The question considered is which biaxial strain in the (001) plane brings the minimum direct gap of TaV2SbO10 (P4) to 2.16 eV, with a tolerance of 0.01 eV. It is answered by PBEsol calculations in GPAW 26.7.0. The search is restricted to the computed settings, namely -1.6, -0.8, 0, +0.8 and +1.6 %.

Starting at 0 %, the value obtained is 2.21 eV.

The result lies above the target. To establish the direction, a second calculation is performed at +0.8 %, which yields 2.16 eV.

With this result the target of 2.16 eV is met within the tolerance, and the search ends.